### Finding the biaxial strain in the (010) plane that gives CuAg5Sn2 (Pmm2) a target density

We want the density of CuAg5Sn2 (Pmm2) to come to 9.912 g/cm³, give or take 0.009 g/cm³, and we look for the biaxial strain in the (010) plane that does this. Each run is a vdW-DF-cx calculation in SIESTA. We can only run the calculation at the following settings: -3, -2, -1 and 0 %.

The first run, at 0 %, gives 9.813 g/cm³. At this point the value is too low. Recall that stretching a crystal usually lowers its density. Following this, we move to -2 %, which gives 9.958 g/cm³. A straight line through the last two runs reaches the target at about -1.4 %. The nearest setting available is -1 %, and it gives 9.907 g/cm³. With this, we are within the tolerance of the target, and no further runs are needed.